**Searching crystals that contain silicon for a chosen volume per atom**

We have 11 crystals that contain silicon and want one whose volume per atom is 16.8 Å³, plus or minus 0.6 Å³. One candidate at a time, we calculate it with MACE-MPA-0 in MACE 0.3.16. For each candidate the mean atomic mass is already available, as listed below.

| candidate | mean atomic mass (u) |
|---|---|
| ZrHfSiB (P4/mmm) | 77.2 |
| SnSiO4 (Ima2) | 35.1 |
| SiC2N4 (Cc) | 15.4 |
| VCoSi (Pnma) | 46.0 |
| TiNiSi4 (Amm2) | 36.5 |
| Si4Sn5Pb7 (P3m1) | 134.8 |
| Zr2Si2GeSnN8 (Pm) | 38.7 |
| PdPtRu2Si2 (P-6m2) | 93.3 |
| NbPtSi (half-Heusler) | 105.4 |
| SrSiO3 (cubic perovskite) | 32.7 |
| Ti3PtSi4 (Amm2) | 56.4 |

For crystals that contain silicon, the mean atomic mass and the volume per atom have mostly risen together in earlier results: a higher mean atomic mass, a larger volume per atom. That tells us where to look next.

We start with NbPtSi, and its volume per atom comes out at 17.8 Å³. We're over the target, so the next candidate should have a lower mean atomic mass. ZrHfSiB has 77.2 u, and it comes out at 16.9 Å³. That meets the target of 16.8 Å³ within the tolerance, so this crystal is the answer. The search took two runs.